Among 13 crystals of three elements, one with a density of 9.517 g/cm³ to within 0.200 g/cm³ was sought. Candidates were calculated one at a time with MACE-MPA-0 in MACE 0.3.16. Already available for all candidates is the mean atomic mass, as listed here.

```
candidate,structure,mean atomic mass (u)
MnFe4Pt5,P2/m,125.4
BaVO3,cubic perovskite,47.3
WMoO6,Amm2,47.0
NbBiO4,Cmmm,61.0
Y2AlSi2,Immm,52.2
Si3SnC2,Cmc2_1,37.8
Al2BN3,Cmc2_1,17.8
Na3SbO4,P-43n,31.8
CaCo2Ge2,I4/mmm,60.6
NaSnP,P4/nmm,57.6
TaNb5C6,P-6,59.8
Cr2Ru2N,P4/mmm,64.0
KNdO2,R-3m,53.8
```

Earlier results for crystals of three elements show that those with a higher mean atomic mass mostly have a higher density. This trend guided the choice of candidates. To begin, NbBiO4 is taken, giving a density of 6.887 g/cm³. Since the value falls short, a candidate with a higher mean atomic mass comes next. That is Cr2Ru2N (64.0 u), which gives 9.380 g/cm³. This crystal is therefore the one sought, and the search ends here.